The question is at which thickness of a film with (001) faces the ionisation energy of BaI2 (Pnma) reaches 6.595 eV, within 0.040 eV. Calculations with PBE in GPAW provide the answer. Calculations are available only at 5.4, 10.8, 16.3 and 21.7 Å, so the search is confined to these settings.

A first run at 16.3 Å produces 5.947 eV. Since the value falls short of the target and one run gives no indication of direction, the next calculation is placed at 10.8 Å, yielding 6.620 eV. That result falls within the tolerance, which brought the search to an end.